The question is which biaxial strain in the (100) plane gives HfTiN2 (P4/mmm) a density of 9.86 g/cm³, within 0.01 g/cm³. It is answered by calculations with PET-OMat-S, carried out in UPET 0.3.1. Calculations are available only at the following settings: -1, -0.5, 0, +0.5 and +1 %.

At +1 %, the first run yields 9.68 g/cm³. As the result to date is too low, and because stretching a crystal usually lowers its density, the search moves to +0.5 %. This gives 9.74 g/cm³. On a straight line through the two latest runs, the target falls at about -0.50 %. At -0.5 %, the nearest setting, the value is 9.86 g/cm³. This is within the tolerance, and the search ends after three runs.